At which thickness of a film with (110) faces does the density of states near the Fermi level of AlCo (CsCl type) reach 0.594 states/eV per atom, within 0.020 states/eV per atom? Calculations with LDA in FLEUR answer this. The structures used here come from an earlier relaxation with PBEsol. The available settings are 6, 8, 10 and 12 Å, and no other values can be run.

The search begins with a run at 6 Å, which gives 0.882 states/eV per atom.
Next comes 8 Å, which gives 0.717 states/eV per atom. It is chosen because the first run, made at the extreme setting, gave a value that was too high, so only settings on the opposite side are left to try.
We are moving the right way but have not arrived yet, so we continue to 10 Å. The result is 0.591 states/eV per atom.
That result is close enough to 0.594 states/eV per atom, and the search stops after three runs.